This section looks at the band gap of CaC2 (I4/mmm). We look for the pressure where it equals 0.72 eV, within 0.05 eV. All runs use PBEsol in GPAW. The relaxation of the structures was done beforehand, with r2SCAN. Only the following settings are possible for the runs: 0, 5, 10, 15 and 20 GPa.

The first result, at 0 GPa, is 1.26 eV.
The search started at one end of the range, and the result was too high. That leaves only the settings on one side. I chose 10 GPa for the next run. The result was 0.70 eV.
This result is within the tolerance. The search took two runs in total.
If we interpolate between the runs, the value would be exactly 0.72 eV at about 9.64 GPa.